Log: screening crystals that contain antimony by effective hole mass

I want to find which of 10 crystals that contain antimony has an effective hole mass of 1.990 mₑ, within 0.070 mₑ. I calculate the effective hole mass for one candidate at a time with PBE in SIESTA.

From earlier calculations I already have the minimum direct gap of each candidate:

```
candidate    structure  minimum direct gap (eV)
K2AuSbCl6        Fm-3m                     1.55
Al3GaSb2As2       Fmm2                     0.55
K2AgSb            Cmcm                     1.43
LaCd2SbO6          R-3                     1.75
K2LiSb            Cmcm                     0.93
K2CuSb            Cmcm                     1.30
LaZn2SbO6          R-3                     2.58
LaMg2SbO6          R-3                     3.00
Al2GaSb2As        Imm2                     0.47
Al4SbAs3           R3m                     0.72
```

Previous results for crystals that contain antimony link a larger minimum direct gap with a larger effective hole mass in most cases, and I choose the next candidate with that in mind. For K2CuSb, the first candidate, the result is 1.377 mₑ. Below target. Next candidate: LaCd2SbO6, minimum direct gap 1.75 eV, which is larger. It gives 1.991 mₑ. Close enough to 1.990 mₑ. This is the one.